## Matching a required effective electron mass within a set of crystals that contain phosphorus

Candidates: 11 crystals that contain phosphorus. Wanted: an effective electron mass of 0.17 mₑ, allowing 0.01 mₑ. Each is calculated in turn with rSCAN in VASP. The crystal structures used here come from relaxations done with PBEsol.

Earlier calculations already give the minimum direct gap of every candidate. Listed below.

| candidate | structure | minimum direct gap (eV) |
|---|---|---|
| AlGa2SbP2 | Cm | 1.13 |
| Ga2AsP | Cm | 1.38 |
| AlGa2Sb2P | I-4m2 | 0.92 |
| AlGaSbP | R3m | 0.81 |
| AlGa2P2N | Cm | 0.82 |
| Al2GaAsP2 | P3m1 | 2.13 |
| Al2BAsP2 | P3m1 | 1.49 |
| Ga2InAs2P | Imm2 | 0.76 |
| Al2InAsP2 | P3m1 | 1.62 |
| AlIn2Sb2P | I-4m2 | 0.63 |
| GaBP2 | P3m1 | 1.28 |

Within crystals that contain phosphorus, earlier results suggest that a larger minimum direct gap mostly means a larger effective electron mass. Candidates picked with that in mind.

Run 1: Ga2InAs2P, with an effective electron mass of 0.06 mₑ. Since the last result is too low, tried AlGa2SbP2 (a larger minimum direct gap, 1.13 eV) and got 0.26 mₑ. A straight line through the last two results puts the target at a minimum direct gap of about 0.96 eV. Nearest of those left is AlGa2Sb2P, at 0.92 eV, and it gives 0.19 mₑ. The last two results, joined by a straight line, meet the target at a minimum direct gap of about 0.86 eV. Of the remaining crystals, AlGa2P2N (0.82 eV) is closest. It gives 0.16 mₑ. Match found: this is the crystal that was looked for. Search closed.